We look for a crystal with an elastic constant C13 of 85 GPa, within 3 GPa, among 10 crystals that contain aluminium. Each candidate is calculated separately with PET-OMat-S+D3(BJ), using UPET 0.3.1.

Previous calculations supply the volume per atom of all candidates, as shown in the table below.

| candidate | volume per atom (Å³) |
|---|---|
| AlGa4P5 (R3m) | 20.186 |
| ZnAlGaSe4 (I-4) | 23.662 |
| Al4SeC2S (I-4) | 15.687 |
| Al3SbAs2 (P3m1) | 24.807 |
| Al8Se5S3 (P3m1) | 23.262 |
| AlGa2In2P5 (R3m) | 22.266 |
| YScAlN3 (P3m1) | 11.238 |
| Al3As2P (P6_3mc) | 21.895 |
| Al7GaTe4Se4 (R3m) | 27.362 |
| Al2GaSbP2 (P3m1) | 22.904 |

The search is guided by a trend seen in earlier results for crystals that contain aluminium, where a larger volume per atom mostly comes with a lower elastic constant C13. For Al3SbAs2, the first candidate, the result is 35 GPa. To raise the value toward the target, we move to a smaller volume per atom with AlGa4P5, whose volume per atom is 20.186 Å³. Its result is 40 GPa. The value is below the target. The next candidate therefore has a smaller volume per atom: YScAlN3, at 11.238 Å³, gives 94 GPa. To bring the value down toward the target, we move to a larger volume per atom with Al4SeC2S, whose volume per atom is 15.687 Å³. Its result is 87 GPa. The result falls within the tolerance, so this crystal is the one sought, found after four runs.